The task is to find, among 12 crystals that contain barium, a crystal whose elastic constant C12 is 19.9 GPa to within 4.0 GPa. I run MACE-MPA-0+D3(BJ) calculations in MACE 0.3.16 for one candidate after another. The following table lists the mean nearest-neighbour distance for every candidate, as known from earlier calculations.

| candidate | structure | mean nearest-neighbour distance (Å) |
|---|---|---|
| Ba2TiPbO6 | Fm-3m | 2.19 |
| BaTaSbO6 | F-43m | 2.09 |
| Ba6Na2TaBiO12 | R-3 | 2.27 |
| BaTiSO2 | P4/mmm | 2.28 |
| Ba2YNbO6 | P4/mmm | 2.23 |
| BaHfP2O8 | P-3m1 | 1.70 |
| BaO | rock salt | 2.77 |
| BaS | rock salt | 3.20 |
| BaSrTi2O6 | Fm-3m | 2.15 |
| BaSr2ZrTi2O9 | P-3m1 | 2.15 |
| Ba2TaBiO6 | Fm-3m | 2.25 |
| BaSe | rock salt | 3.30 |

Earlier results for crystals that contain barium show that those with a larger mean nearest-neighbour distance mostly have a lower elastic constant C12. I use this to guide my choice. The first candidate is Ba6Na2TaBiO12. Its elastic constant C12 comes out as 61.7 GPa. Since the value is too high, I choose a crystal with a larger mean nearest-neighbour distance, namely BaO at 2.77 Å. Its result is 39.2 GPa. Fitting a straight line through the two latest results, I estimate a mean nearest-neighbour distance of about 3.20 Å. No remaining crystal is closer than BaS, with 3.20 Å, which gives 18.7 GPa. With this crystal I have found the one with 19.9 GPa, after three runs in all.